Searching crystals with the Heusler structure for a given maximum zone-centre phonon frequency without LO shift

The task is to pick from 15 crystals with the Heusler structure the one whose maximum zone-centre phonon frequency without LO shift comes within 4.0 cm⁻¹ of 337.0 cm⁻¹. Calculations with HSE06 in the unnamed plane-wave code are run for one candidate at a time. We start from what earlier calculations have already established, namely the volume per atom of each candidate, given in the table that follows.

| candidate | volume per atom (Å³) |
|---|---|
| Al2CuIr | 13.4 |
| MnCo2Ge | 11.7 |
| Al2NiCu | 12.4 |
| LiCo2Ge | 10.5 |
| Ta2IrW | 16.3 |
| MnAlCu2 | 13.6 |
| V2FeMo | 12.7 |
| Al2CoNi | 11.9 |
| Al2NiPt | 13.2 |
| Al2NiRh | 12.6 |
| Al2PtIr | 13.9 |
| Al2NiAg | 13.9 |
| AlFeCo2 | 11.5 |
| MgScCu2 | 16.5 |
| V2FeW | 12.9 |

For crystals with the Heusler structure, earlier results indicate that volume per atom and maximum zone-centre phonon frequency without LO shift mostly run against each other. A larger volume per atom tends to mean a smaller value of maximum zone-centre phonon frequency without LO shift, and we let this steer the search. The first candidate is Al2PtIr, and its maximum zone-centre phonon frequency without LO shift comes out as 321.7 cm⁻¹. We are below the target and therefore move to a smaller volume per atom. For MnAlCu2, at 13.6 Å³, we find 258.7 cm⁻¹. With MnAlCu2 the value moved the wrong way, which shows that the volume per atom is not the only thing that matters. We carry on. We are below the target and therefore move to a smaller volume per atom. For Al2CoNi, at 11.9 Å³, we find 339.8 cm⁻¹. The result meets the condition, so this is the crystal sought, found after three runs.